Finding a specified surface energy among films that contain platinum

Among 14 films that contain platinum, we seek one whose surface energy equals 1.603 J/m² within 0.050 J/m². The surface energy is computed with MEAM in LAMMPS, for a single candidate per run. Earlier calculations already give the mean nearest-neighbour distance for every candidate. These values are collected in the following table.

```
candidate	crystal structure	film	mean nearest-neighbour distance (Å)
Ni3Pt(111)	Cu3Au type	6.3 Å	2.5299
Cu6Pt(100)	C2/m	12.9 Å	2.5085
TiPt3(111)	Cu3Au type	4.5 Å	2.7632
Ni5Pt(100)	C2/m	18.4 Å	2.4930
FePt(101)	P4/mmm	8.7 Å	2.6047
AlPt(110)	CsCl type	8.6 Å	2.6295
TiPt(100)	Pmma	4.6 Å	2.8229
CuPt3(110)	Pmmm	4.5 Å	2.6444
NiPt(11-20)	R-3m	9.3 Å	2.5468
CuPt(10-11)	R-3m	6.9 Å	2.5652
Cu5Pt(10-10)	P-3m1	9.0 Å	2.5090
CoPt(101)	P4/mmm	13.1 Å	2.6074
VPt3(111)	Cu3Au type	11.3 Å	2.6795
VPt2(010)	Immm	9.4 Å	2.6786
```

To guide the choice, we rely on a trend seen in earlier results for films that contain platinum: where the mean nearest-neighbour distance is larger, the surface energy is mostly higher as well.

The first candidate is CuPt3(110). Its surface energy comes out as 1.658 J/m². The value exceeds the target. A candidate with a smaller mean nearest-neighbour distance is AlPt(110) (2.6295 Å), and its result is 1.860 J/m². AlPt(110) does not follow the rule of thumb: its result lies further from the target. This shows that the mean nearest-neighbour distance is not all that matters. The search continues. Since we are above the target, we move to a smaller mean nearest-neighbour distance. CuPt(10-11), at 2.5652 Å, gives 1.691 J/m². Linear estimate from the last two points: a mean nearest-neighbour distance of about 2.5317 Å. The closest remaining candidate is Ni3Pt(111), at 2.5299 Å, and it yields 1.613 J/m². The search ends with Ni3Pt(111), whose value of 1.613 J/m² meets the target of 1.603 J/m², after four runs.